Among 12 crystals that contain lithium, we looked for a Young's modulus of 32.45 GPa, within 5.00 GPa. The Young's modulus was computed with SevenNet-0 in SevenNet for one candidate at a time.

Earlier calculations give the volume per atom of every candidate. These values are listed below.

| candidate | volume per atom (Å³) |
|---|---|
| Li3AsO4 (I4/mmm) | 8.826 |
| LiSc2NbO6 (Pm) | 14.165 |
| LiNbS2 (P3m1) | 16.235 |
| Li2ZnGe (Cmcm) | 17.015 |
| Li2Ag2SO (Immm) | 18.038 |
| Li7HfO6 (R3) | 9.985 |
| Li3AlGa2S6 (C2/m) | 16.586 |
| Li4Mg (C2/m) | 19.971 |
| LiGaSeS (I2_12_12_1) | 22.270 |
| Ba2LiScO4 (P4/mmm) | 17.746 |
| Li4Ag4SO3 (Imm2) | 16.163 |
| NaLiMgGeO4 (C2/m) | 10.054 |

Earlier results for crystals that contain lithium show that those with a larger volume per atom mostly have a lower Young's modulus. We used this to guide the choice. The first candidate is Li4Mg. Its Young's modulus is 20.85 GPa. The value is too low. The next candidate, Li2Ag2SO, has a smaller volume per atom of 18.038 Å³ and gives 34.16 GPa. It is therefore the crystal we were looking for. The search took two runs.